Which of the crystals of space group Pm meets a set transverse speed of sound

Which of 9 crystals of space group Pm has a transverse speed of sound of 3.484 km/s, within 0.040 km/s? We calculate the transverse speed of sound one candidate at a time with PET-OMat-S in UPET. Earlier calculations give the volume per atom of each candidate, listed below.

| candidate | volume per atom (Å³) |
|---|---|
| Pt2Ru2Si3Ge | 14.77 |
| Hf5WMo2N8 | 11.17 |
| MnFe4Pd3Pt2 | 14.10 |
| Y4Sc2InBN8 | 14.15 |
| Ni2Ru2Si3Ge | 13.33 |
| PdIrGe | 15.41 |
| Ti3CoNi4Si4 | 12.67 |
| Pd2Ru2Si3Ge | 14.66 |
| AlIn3N4 | 14.57 |

Among crystals of space group Pm, a larger volume per atom has mostly gone with a lower transverse speed of sound in earlier results, and the search uses this as a guide.

The first candidate is Y4Sc2InBN8, with a transverse speed of sound of 3.235 km/s. Too low. Moving to a smaller volume per atom, we try MnFe4Pd3Pt2 (14.10 Å³) and get 2.488 km/s. Against expectation, MnFe4Pd3Pt2 took the value away from the target. Clearly more than volume per atom matters here, and the search goes on. Since the result falls short, the next pick has a smaller volume per atom: Ti3CoNi4Si4 at 12.67 Å³, yielding 3.461 km/s. The search is therefore over: this crystal meets 3.484 km/s.